**Finding the strain along [001] under uniaxial stress at which PbSe (rock salt) reaches a chosen volume per atom**

The aim here is a volume per atom of 29.42 Å³ for PbSe (rock salt), accurate to 0.05 Å³, and the setting to vary is the strain along [001] under uniaxial stress. All runs use PBEsol in Quantum ESPRESSO. It is worth stating the constraint explicitly: the only settings available for runs are 0, +1.5, +3 and +4.5 %.

The first run, at 0 %, gives 28.33 Å³. The value so far is too low. Since stretching a crystal usually gives it more volume, the next setting should lie on the side this indicates, and so we take +3 %, which gives 29.04 Å³.

If we draw a straight line through the last two points, it meets the target near +4.6 %. We take +4.5 %, the closest setting we have, and obtain 29.40 Å³. This result is within the tolerance, so the search is finished.